A target volume per atom in crystals that contain caesium

So we have 11 crystals that contain caesium to pick from. Target volume per atom: 17.86 Å³, tolerance 0.70 Å³. Calculations are PET-MAD-S 1.6 in UPET, one crystal at a time.

What we know going in is the mean atomic mass of every candidate:

| candidate | mean atomic mass (u) |
|---|---|
| Cs2CdHgCl6 (Fm-3m) | 79 |
| Cs4Br3Cl (Cmmm) | 101 |
| CsNaGeCl6 (F-43m) | 49 |
| CsRbHfF6 (P3m1) | 57 |
| Cs2AuSbI6 (P4/mmm) | 135 |
| Cs2TeBrF6 (Fm-3m) | 59 |
| CsGaTe2 (C2/c) | 114 |
| CsNaS (P4/nmm) | 63 |
| Cs2LaAgCl6 (Fm-3m) | 73 |
| Cs2Te (Pnma) | 131 |
| Cs2NF (Imm2) | 75 |

Here is a useful trend. Among crystals that contain caesium, when the mean atomic mass is higher, the volume per atom is mostly larger too. Earlier results show this. We follow it. For Cs2AuSbI6, the volume per atom is 43.25 Å³. That's our starting point. Too high. So next we want a lower mean atomic mass. That's CsRbHfF6, at 57 u. It gives 18.28 Å³. So this is the crystal we were looking for.